The aim was to find, among 12 crystals of two elements, a crystal with a Fermi velocity of 3.63 ×10⁵ m/s within 0.20 ×10⁵ m/s. Calculations used LDA in Elk, one candidate after another. The structures used here had been relaxed with PBE+D3(BJ).

The mean atomic mass of each candidate is known and given in the table.

```
candidate    structure  mean atomic mass (u)
Ca2N              R-3m                  31.4
TiS2         CdI2 type                  37.3
PdAs2           I4/mmm                  85.4
InTe         rock salt                 121.2
WS2          CdI2 type                  82.7
NbTe2        CdI2 type                 116.0
NbSe2        CdI2 type                  83.6
InS        zinc blende                  73.4
WO2           fluorite                  71.9
Ca2O              R-3m                  32.1
CuI          rock salt                  95.2
MoSe2        CdI2 type                  84.6
```

Earlier results for crystals of two elements show that those with a higher mean atomic mass mostly have a higher Fermi velocity. We used this to guide the choice.

1. For InS, the first candidate, the Fermi velocity is 4.62 ×10⁵ m/s.
2. The value is too high. The next candidate, TiS2, has a lower mean atomic mass of 37.3 u and gives 3.57 ×10⁵ m/s.

It is therefore the crystal we were looking for. The search took two runs.